The search seeks, among 8 crystals that contain cadmium, one with a band gap of 1.140 eV to within 0.040 eV, calculating each candidate in turn with LDA in CP2K 2026.2. Structures had previously been relaxed with r2SCAN. For each candidate the mean atomic mass is known beforehand:

| candidate | structure | mean atomic mass (u) |
|---|---|---|
| Cd5SeS4 | Imm2 | 76.93 |
| Mn2CdO4 | I4_1/a | 40.90 |
| Mg7CdO8 | P3m1 | 25.66 |
| AlGa2Cd3Bi3Te3 | Cc | 126.12 |
| Zn2Cd4Se5S | P3m1 | 83.94 |
| Na4ZnCdS4 | I222 | 39.80 |
| Zn5CdO6 | Cm | 44.61 |
| Cd3SeS2 | P-3m1 | 80.05 |

In earlier results for crystals that contain cadmium, those with a higher mean atomic mass mostly showed a smaller band gap. Candidates are chosen with this in mind.

The first candidate, Cd3SeS2, gives a band gap of 0.000 eV.

To raise the result, Mg7CdO8, with a lower mean atomic mass of 25.66 u, is calculated next: 1.122 eV.

This meets the target of 1.140 eV within the tolerance, so the crystal is the one looked for.